At which pressure does the density of ZrHfSe4 (I-4m2) come to 6.85 g/cm³, within 0.03 g/cm³? This question is addressed by PBEsol calculations performed with VASP. The settings considered here are limited to 0, 1.5, 3 and 4.5 GPa.

A first run is performed at 0 GPa and gives 6.41 g/cm³. The present value is too low. Because pressure raises the density, the appropriate next setting is 3 GPa, and this yields 6.87 g/cm³. The result agrees with 6.85 g/cm³ to within the tolerance, so the search ends here, after two runs in total. Interpolation indicates that exactly 6.85 g/cm³ corresponds to roughly 2.87 GPa.